AlB3N4 (R3m): pressure required for a target maximum zone-centre phonon frequency without LO shift

We seek the pressure at which the maximum zone-centre phonon frequency without LO shift of AlB3N4 (R3m) reaches 1218 cm⁻¹ within 1 cm⁻¹, using calculations with PBE in VASP 6.6.1. Computations were restricted to 0, 1.5, 3 and 4.5 GPa.

The calculation at 0 GPa comes first and gives 1203 cm⁻¹. The first run used an extreme setting and gave a value below the target, so only settings on one side remain. The next is 3 GPa, which gives 1213 cm⁻¹. A straight line through the last two runs reaches the target at about 4.5 GPa. The nearest available setting, 4.5 GPa, gives 1218 cm⁻¹. The result matches the target of 1218 cm⁻¹ within tolerance, and no further runs are needed.